Biaxial strain in the (0001) plane as a control on the band gap of GaP (wurtzite)

Using PBE in VASP 6.6.1, we look for the biaxial strain in the (0001) plane that brings the band gap of GaP (wurtzite) to 0.74 eV, within 0.03 eV. The answer has to come from a fixed set of settings, because runs are possible only at 0, +1, +2 and +3 %.

We begin at 0 %, which gives 1.29 eV. Our first choice is the setting at one end of the range, and the result is too high. Only one side is left to search. We continue with +1 %, which gives 1.12 eV. We fit a straight line to the last two runs and read off about +3.2 %. The run at +3 %, nearest to that, gives 0.76 eV. That meets the target: at +3 % the value is 0.76 eV.